This section describes a search among 11 crystals that contain phosphorus for a minimum direct gap of 1.860 eV, allowing 0.040 eV. Candidates are calculated one at a time with r2SCAN in VASP 6.6.1. Earlier calculations provide the formation energy of every candidate. These values are collected in the following table.

| candidate | structure | formation energy (eV/atom) |
|---|---|---|
| Zr2As3PS12 | Pm | -0.64 |
| BaHfP2O8 | P-3m1 | -3.17 |
| CsMg4P3 | P4/mmm | -0.81 |
| K4ZnAsP | R3m | -0.56 |
| Zn4SiSn3P8 | C2 | -0.29 |
| Y2BeP2S | P-6m2 | -1.26 |
| Cd3P2 | Ia-3 | -0.12 |
| AlGaIn4P6 | Cm | -0.44 |
| ZnSnP2 | P-4m2 | -0.27 |
| Ga6As5P | P3m1 | -0.45 |
| AlGa2BP4 | Cm | -0.42 |

To guide the choice, we rely on earlier results for crystals that contain phosphorus: in these, a higher formation energy is mostly found together with a smaller minimum direct gap. The first candidate is K4ZnAsP. Its minimum direct gap is 1.283 eV. We are below the target, so a crystal with a lower formation energy comes next. For CsMg4P3, with -0.81 eV/atom, the value is 1.863 eV. This crystal therefore meets the target of 1.860 eV within the tolerance, and the search ends after two runs.